## A search among crystals that contain antimony for a given transverse speed of sound

Which of 13 crystals that contain antimony has a transverse speed of sound of 2.83 km/s, within 0.05 km/s? The transverse speed of sound is calculated with PET-OMAD-S in UPET, one candidate at a time.

The following table gives the known mean atomic mass of every candidate.

| candidate | structure | mean atomic mass (u) |
|---|---|---|
| GaB2SbAs2 | I-4m2 | 60.5 |
| Ti4Sb2AsP | P2/m | 67.6 |
| In4Sb2AsP | P-42m | 101.1 |
| In7Au4Sb | P-43m | 142.8 |
| Ga7Sb3AsP3 | R3 | 72.9 |
| AlIn2Sb2P | Cm | 88.5 |
| Al2Ga2InSb4As | C2 | 87.0 |
| K2Mg2SbP | Imma | 46.6 |
| GaIn3SbAs3 | Pm | 95.1 |
| Al2GaInSb4 | P-42m | 90.7 |
| Al5Sb4As | R3m | 69.7 |
| CaCd2Sb2 | P-3m1 | 101.7 |
| Sb3Se8 | R-3 | 90.6 |

Earlier results show a trend for crystals that contain antimony. Those whose mean atomic mass is higher mostly have a lower transverse speed of sound, and this guides the selection. The search begins with GaIn3SbAs3, which gives 2.05 km/s. Below target, so the search moves to GaB2SbAs2, with a lower mean atomic mass (60.5 u), and obtains 3.26 km/s. From a straight line through the last two points, the target lies at a mean atomic mass of about 72.8 u, so Ga7Sb3AsP3, the nearest remaining candidate at 72.9 u, is next and gives 2.66 km/s. A straight line through the last two results puts the target at a mean atomic mass of about 69.4 u. Of the remaining crystals, Al5Sb4As comes nearest (69.7 u) and gives 2.67 km/s. That is too low, so a crystal with a lower mean atomic mass comes next: Ti4Sb2AsP, with a mean atomic mass of 67.6 u. It gives 2.85 km/s. This crystal meets the target of 2.83 km/s, and the search stops here.